### Screening of crystals of space group C2/m for a target band gap

Among 12 crystals of space group C2/m, a crystal with a band gap of 4.31 eV (tolerance 0.20 eV) was sought. Each candidate was calculated in turn with AM05 in SIESTA.

Values of mean nearest-neighbour distance for all candidates, taken from previous calculations, were as follows.

```
candidate,mean nearest-neighbour distance (Å)
Nb2O5,1.87
Ta2W3,2.75
AgAsO2,1.94
NaFeO2,2.10
AgSbO2,2.09
AgBiO2,2.10
Zr8SiCN6,2.30
Li3Zn2SbO6,2.08
MgH4Cl2O2,1.36
TiTa2NbO8,2.01
Mg4Te2SeS,2.77
ZrTaN2,2.21
```

The choice was guided by earlier results for crystals of space group C2/m, among which a larger mean nearest-neighbour distance mostly went with a smaller band gap.

Run one was done for TiTa2NbO8 and gave 0.00 eV.

To bring the value up, a smaller mean nearest-neighbour distance was needed. MgH4Cl2O2, at 1.36 Å, was calculated and returned 5.45 eV.

Since the value exceeded the target, Nb2O5 was chosen for its larger mean nearest-neighbour distance of 1.87 Å. The result was 1.97 eV.

Result: no crystal found. The rule used for the search, together with the results obtained, indicated a mean nearest-neighbour distance between 1.36 Å and 1.87 Å. None of the candidates not yet tried lay within those limits. The closest was MgH4Cl2O2, at 5.45 eV. In total, three runs were made.